Finding the thickness of a film with (100) faces at which Si3GeC2 (I-4m2) reaches a target surface energy

The aim is to find the thickness of a film with (100) faces at which Si3GeC2 (I-4m2) has a surface energy of 1.17 J/m², within 0.02 J/m². Each run is a PBEsol calculation in VASP. The choice of setting is restricted to 4.9, 6.5, 8.1 and 9.8 Å.

The search begins at 4.9 Å, which gives 1.55 J/m².
Because the first run sat at the edge of the range and its value was too high, the search can only move in one direction. 6.5 Å is next and yields 1.37 J/m².
The change was in the right direction but too small. A run further on, at 9.8 Å, yields 1.17 J/m².
That meets the target of 1.17 J/m². Search complete.